# Adjusting share of Ni replaced by Ru to reach a target density of states near the Fermi level in NiSi2 (fluorite)

For NiSi2 (fluorite), the share of Ni replaced by Ru is sought at which the density of states near the Fermi level equals 0.28 states/eV per atom to within 0.02 states/eV per atom. The density of states near the Fermi level is calculated with PBEsol using VASP 6.6.1. It should be recorded that runs were possible at 0, 50, 75 and 100 % and at no other settings.

The series began at 50 %, with a result of 0.32 states/eV per atom.
As the value is too high and the direction is not yet known, a second point was calculated at 100 %. The result was 0.63 states/eV per atom.
The change was in the wrong direction. A run at 0 %, on the opposite side, gave 0.27 states/eV per atom.
The result agrees with the target of 0.28 states/eV per atom within the tolerance, so no further runs are needed. The search took three runs.

For reference, all runs are collected in the following table in chronological order.

```json
[
  {"share replaced (%)": 50, "DOS within 0.4 eV of the Fermi level (states/eV per atom)": 0.32},
  {"share replaced (%)": 100, "DOS within 0.4 eV of the Fermi level (states/eV per atom)": 0.63},
  {"share replaced (%)": 0, "DOS within 0.4 eV of the Fermi level (states/eV per atom)": 0.27}
]
```